Among 13 crystals that contain yttrium, one with a Young's modulus of 288.6 GPa, within 10.0 GPa, is sought. The Young's modulus is calculated for one candidate after another with PET-OMat-S in UPET 0.3.1. Earlier calculations give the following values of the formation energy for the candidates.

| candidate | structure | formation energy (eV/atom) |
|---|---|---|
| YCoPb5 | P4/mmm | 0.00 |
| Y2Sc3InSb6 | Cm | -0.78 |
| Y2Sc2Si3 | P-6m2 | -0.39 |
| YRh2ReSi2 | Cmmm | -0.73 |
| YNiIr | Pma2 | -0.66 |
| YScN2 | P4/mmm | -1.80 |
| YScAlN3 | P3m1 | -1.52 |
| LaY | R-3m | 0.01 |
| Y2Pt2SiTe | R3m | -1.07 |
| YSc4N5 | C2/m | -1.90 |
| Y2Sc3AlN6 | C2/m | -1.66 |
| Y2ScGaN4 | P-42m | -1.20 |
| Y4MnFe3Si4 | P-4m2 | -0.63 |

Earlier results for crystals that contain yttrium indicate that a higher formation energy mostly comes with a lower Young's modulus, and the candidates are chosen with this in mind.

A Young's modulus of 60.5 GPa is obtained for the first candidate, Y2Sc3InSb6. Too low a value is obtained, so the search moves to a lower formation energy. For YSc4N5, with -1.90 eV/atom, the result is 332.5 GPa. Linear estimation from the last two results gives a formation energy of about -1.72 eV/atom. The nearest remaining candidate, Y2Sc3AlN6 (-1.66 eV/atom), is calculated and gives 292.7 GPa. The crystal sought is thus found after three runs.